Question: which of these 10 crystals of space group R3m that contain chlorine reaches a maximum zone-centre phonon frequency without LO shift of 223.7 cm⁻¹, within 10.0 cm⁻¹? We answer it with PET-OMAD-S in UPET, one candidate per run.

For every candidate, the mean atomic mass is known in advance. Here it is.

| candidate | mean atomic mass (u) |
|---|---|
| CuRh2N2Cl2 | 53 |
| Cs3LuBr3Cl3 | 92 |
| Cd2AsCl | 84 |
| CsLaAsCl | 96 |
| RbLaAsCl | 84 |
| LaTlAsCl | 113 |
| Cd2PCl | 73 |
| KLaAsCl | 72 |
| ZnCdAsCl | 72 |
| SrCaNCl | 44 |

For crystals of space group R3m that contain chlorine, earlier results show that a higher mean atomic mass mostly goes with a lower maximum zone-centre phonon frequency without LO shift. We use this to pick the next candidate.

We start with CsLaAsCl. Its maximum zone-centre phonon frequency without LO shift comes out as 169.4 cm⁻¹.

The value is below the target. So the next crystal should have a lower mean atomic mass. Cd2AsCl has 84 u, and it gives 221.7 cm⁻¹.

This is the crystal we were looking for.